At which share of Ga replaced by In does the lattice parameter c of Al2Ga3Sb4As (Imm2) come to 31.49 Å, within 0.06 Å? Calculations with r2SCAN in the unnamed plane-wave code are used to answer this. Only the following settings can be computed: 0, 33.3, 66.7, 83.3 and 100 %.

The first run, at 83.3 %, gives 31.26 Å. The result lies below the target. With only one run the trend is unknown, so 33.3 % is tried next and gives 30.55 Å.

From a straight line through the two latest points, the target lies at about 99 %. At 100 %, the nearest setting, the result is 31.49 Å. This meets the target within the tolerance. The search ends after three runs.

The table below lists all runs described above in the order they were performed.

```json
[
  {"share replaced (%)": 83.3, "c (Å)": 31.26},
  {"share replaced (%)": 33.3, "c (Å)": 30.55},
  {"share replaced (%)": 100, "c (Å)": 31.49}
]
```